Among 9 crystals of space group I4/mmm that contain gallium, we seek one whose minimum optical phonon frequency equals 85.2 cm⁻¹ within 5.0 cm⁻¹, evaluating the candidates one after another with PET-MAD-S 1.6 in UPET 0.3.1.

Values of the mean nearest-neighbour distance from earlier calculations are available for all candidates and appear in the table that follows.

| candidate | mean nearest-neighbour distance (Å) |
|---|---|
| Sc2GaN3 | 2.140 |
| V2Ga | 2.575 |
| GaPb4 | 3.322 |
| NbGa3 | 2.682 |
| TaGa3 | 2.669 |
| Ga3W | 2.682 |
| GaCu2 | 2.540 |
| TiGa3 | 2.669 |
| Ga2TeS2 | 2.696 |

The choice of candidates was guided by earlier results for crystals of space group I4/mmm that contain gallium, in which a larger mean nearest-neighbour distance mostly came with a lower minimum optical phonon frequency.

Starting with V2Ga, the calculated minimum optical phonon frequency is 216.7 cm⁻¹. Since the result lies above the target, we turn to a crystal with a larger mean nearest-neighbour distance, namely GaPb4 (3.322 Å), which yields 21.3 cm⁻¹. Since the result lies below the target, we turn to a crystal with a smaller mean nearest-neighbour distance, namely Ga2TeS2 (2.696 Å), which yields 46.2 cm⁻¹. With the result too low, the search moves to TiGa3, whose mean nearest-neighbour distance of 2.669 Å is smaller, and obtains 87.9 cm⁻¹. The search thus ends with this crystal as the one that was sought.